A search among crystals that contain oxygen for a given minimum direct gap

The task is to find, among 15 crystals that contain oxygen, a crystal with a minimum direct gap of 1.901 eV, within 0.100 eV. Candidates are calculated one at a time with revPBE in GPAW 26.7.0.

For each candidate, the formation energy from previous calculations is given in the table below.

| candidate | structure | formation energy (eV/atom) |
|---|---|---|
| ZrSiO4 | Cmmm | −2.61 |
| LiTaO3 | C2/c | −2.52 |
| SiO2 | rutile | −2.32 |
| HfO2 | rutile | −3.28 |
| SrHfAl2O6 | P4/mmm | −2.66 |
| GaInO3 | R3c | −1.50 |
| AlInCu2O4 | P-3m1 | −1.35 |
| TiSiO4 | Cmmm | −2.53 |
| ZrO2 | P4_2/nmc | −3.24 |
| ZnO | rock salt | −1.15 |
| HfO2 | fluorite | −3.20 |
| AlInO3 | R-3c | −1.99 |
| HfGeO4 | P-4m2 | −2.10 |
| LaYAl2O6 | R32 | −3.06 |
| Al2GaInO6 | R3 | −2.11 |

Earlier results for crystals that contain oxygen show that a higher formation energy mostly comes with a smaller minimum direct gap. This trend guides the choice of candidates.

1. First, LaYAl2O6 is calculated. Its minimum direct gap is 4.661 eV.
2. Since the value exceeds the target, a crystal with a higher formation energy is chosen next. This is GaInO3, at −1.50 eV/atom, which gives 1.429 eV.
3. Too low. Moving to a lower formation energy, the next candidate is AlInO3 (−1.99 eV/atom), with a result of 1.983 eV.

This lies inside the tolerance, which identifies this crystal as the one sought.